The question for HfRhGe (P-62m) is at which biaxial strain in the (10-10) plane its density of states near the Fermi level reaches 0.702 states/eV per atom, within 0.005 states/eV per atom. We answer it with PBEsol calculations in VASP 6.6.1. The settings available for runs are -3, -1.5, 0, +1.5 and +3 %, and only those.

Our first run is at 0 %. It comes out at 0.663 states/eV per atom. That is too low, and one run does not show which way to move, so the second run goes at -1.5 %. It gives 0.690 states/eV per atom.

We are heading the right way, just not far enough yet. At -3 % the result is 0.702 states/eV per atom. That result is within the tolerance, which wraps up the search after three runs.